We look for the biaxial strain in the (001) plane that gives Zr2TiPb3O9 (Amm2) a density of 7.85 g/cm³, to within 0.01 g/cm³. Each run is a SevenNet-l3i5+D3(BJ) calculation in SevenNet 0.13.0. Only a limited set of settings is available. It consists of -1.5, -1, -0.5 and 0 %.

Run one is at 0 %. It yields 7.81 g/cm³.

We know that stretching a crystal usually lowers its density. The current value is too low. This points to −0.5 % as the next setting. The result is 7.85 g/cm³. This is within the tolerance. The search ends.